# Effect of strain along [1-100] under uniaxial stress on the minimum direct gap of MgCd2Se3 (P3m1)

At which strain along [1-100] under uniaxial stress does the minimum direct gap of MgCd2Se3 (P3m1) reach 0.85 eV, within 0.01 eV? Calculations with PBEsol in GPAW 26.7.0 answer this. Values are available at 0, +1.5, +3 and +4.5 %. Other settings have no entries.

The search begins at 0 %, with a result of 0.95 eV.

The first result, from an end setting, was too high. Settings on one side are all that is left. We try +1.5 % next. The result is 0.91 eV.

The last step went the right way but not far enough. The next run is at +4.5 %, further on. It gives 0.79 eV.

A linear estimate from the last two runs gives about +3.0 %. We run at the nearest setting, +3 %, and get 0.85 eV.

That is within the tolerance. In total the search took four runs.